We ask at which biaxial strain in the (010) plane the density of W2MoSi6 (C222) reaches 9.017 g/cm³, within 0.020 g/cm³. PBEsol calculations in GPAW 26.7.0 answer this. Calculations are available only at -3, -2, -1 and 0 %.

Run one uses 0 % and gives 8.751 g/cm³.

The value so far is too low. Since stretching a crystal usually lowers its density, the next run uses -2 %. It gives 9.008 g/cm³. This value is close enough to 9.017 g/cm³. The search is complete after two runs.